Calculations with PBEsol in SIESTA search 9 crystals of space group Amm2 that contain platinum for a density of states near the Fermi level of 0.571 states/eV per atom, within 0.020 states/eV per atom. One candidate is calculated at a time. The mean atomic mass is already available for each candidate. It is shown in the table.

```
candidate    mean atomic mass (u)
TiPtSi4                     59.21
Fe6CoPt                     73.64
Fe4CoNiPt2                  91.40
PtRu2W                     145.26
Co2PdPt3Si3                 99.31
Al3NiPtRh                   72.94
TiAl3CuPt                   64.57
Fe2Co2NiPt                  80.55
Fe5Co2Pd2Pt                 80.50
```

In crystals of space group Amm2 that contain platinum, the mean atomic mass and the density of states near the Fermi level mostly rise together, as earlier results show. Those with a higher mean atomic mass thus tend to have a higher density of states near the Fermi level. This guided the search.

The first calculation, for Fe5Co2Pd2Pt, gives 0.747 states/eV per atom.

This is too high. A crystal with a lower mean atomic mass is next. This is TiPtSi4, with a mean atomic mass of 59.21 u. It gives 0.518 states/eV per atom.

A straight line through the two latest results points to a mean atomic mass near 64.14 u. TiAl3CuPt has a mean atomic mass of 64.57 u, the closest among those left. The result is 0.453 states/eV per atom.

The result for TiAl3CuPt goes against the rule of thumb. It lies further from the target. Factors other than the mean atomic mass matter as well. The search goes on. Since the result was too low, I moved to a crystal with a higher mean atomic mass, Fe6CoPt (73.64 u), and got 0.576 states/eV per atom.

This crystal is therefore the one sought.